This search asks which of 14 crystals that contain yttrium reaches a degree of spin polarisation near the Fermi level of 85.96 %, with a tolerance of 3.00 %. The calculations use PBE in GPAW and treat the candidates one by one.

We already know the mean atomic mass for all candidates, and it is listed below.

| candidate | structure | mean atomic mass (u) |
|---|---|---|
| Y2MnFeO6 | Fm-3m | 38.5 |
| Y2TiGe2 | P4/mbm | 74.2 |
| YCo5 | P6/mmm | 63.9 |
| CsYV2O6 | P4/mmm | 42.0 |
| YScTi2O6 | P3m1 | 32.6 |
| YRu3SiSn | P-6m2 | 89.8 |
| BaYCuAgO5 | P4mm | 53.1 |
| Y4MgScFe2 | R-3m | 67.1 |
| Y2AlFeO6 | Fm-3m | 35.7 |
| YMnAs2 | P4/nmm | 73.4 |
| YFeAsS | P4/nmm | 62.9 |
| YCo2 | cubic Laves | 68.9 |
| LuYCo4 | F-43m | 83.3 |
| YTiO3 | P6_3/mmc | 37.0 |

Earlier work on crystals that contain yttrium shows a trend that helps here, since a higher mean atomic mass tends to come with a lower degree of spin polarisation near the Fermi level. Following this trend, we can pick the next candidate more sensibly.

For YCo5, the first candidate, the result is 78.97 %. This is too low, so we next try a crystal with a lower mean atomic mass: BaYCuAgO5, whose mean atomic mass is 53.1 u. It gives 8.47 %. The rule of thumb did not work for BaYCuAgO5, whose result lies further from the target. The mean atomic mass is evidently not the whole story, and we keep searching. To bring the value up toward the target, we pick a crystal with a lower mean atomic mass, namely YScTi2O6 with 32.6 u. It yields 93.19 %. From a linear estimate based on the last two results, the target lies at a mean atomic mass of about 34.3 u. Among those left, Y2AlFeO6 is nearest (35.7 u) and gives 100.00 %. Contrary to the rule, Y2AlFeO6 takes us further from the target. Clearly the mean atomic mass alone does not decide the outcome, so we carry on. Since the result is too high, the next candidate should have a higher mean atomic mass. CsYV2O6, at 42.0 u, gives 87.98 %. So this is the crystal we were looking for, with a result close enough to 85.96 %. The search took five runs.